For GaAl3N4 (P-43m), the shear strain between [001] and [110] was sought at which the minimum direct gap equals 3.02 eV, within 0.02 eV. The answer was obtained from PBEsol calculations in Quantum ESPRESSO. The settings at which runs are possible are limited to 0, +1.8, +3.6 and +5.4 %.

At +1.8 %, the first run gave 3.23 eV. Too high a value was obtained, and one run does not show which way to go. A second run at 0 % gave 3.32 eV. A straight line through the last two results gives about +6.0 % for the target. The nearest available setting is +5.4 %, which gave 3.01 eV. The tolerance is met by this value, so the search was concluded.